This search looks among 14 crystals with the rock-salt structure for a linear thermal expansion coefficient at 300 K of 20.9 ×10⁻⁶/K, within 0.3 ×10⁻⁶/K, calculating one candidate at a time with LDA in VASP. For the candidates, earlier calculations provide the shear modulus listed here.

```json
[
  {"candidate": "SrS", "shear modulus (GPa)": 37},
  {"candidate": "AgCl", "shear modulus (GPa)": 9},
  {"candidate": "CaO", "shear modulus (GPa)": 89},
  {"candidate": "PbSe", "shear modulus (GPa)": 32},
  {"candidate": "AlN", "shear modulus (GPa)": 240},
  {"candidate": "SnTe", "shear modulus (GPa)": 33},
  {"candidate": "SnSe", "shear modulus (GPa)": 32},
  {"candidate": "CaSe", "shear modulus (GPa)": 38},
  {"candidate": "ScAs", "shear modulus (GPa)": 60},
  {"candidate": "CaTe", "shear modulus (GPa)": 28},
  {"candidate": "BaS", "shear modulus (GPa)": 27},
  {"candidate": "SrSe", "shear modulus (GPa)": 31},
  {"candidate": "MgS", "shear modulus (GPa)": 58},
  {"candidate": "BaSe", "shear modulus (GPa)": 24}
]
```

Among crystals with the rock-salt structure, a higher shear modulus has mostly gone with a smaller linear thermal expansion coefficient at 300 K in earlier results. The search uses this as a guide. The first candidate is MgS, with a linear thermal expansion coefficient at 300 K of 14.2 ×10⁻⁶/K. Too low. Next comes AgCl, whose shear modulus is lower at 9 GPa, and it gives 20.7 ×10⁻⁶/K. This matches the target of 20.9 ×10⁻⁶/K within the tolerance, and after two runs the crystal sought has been found.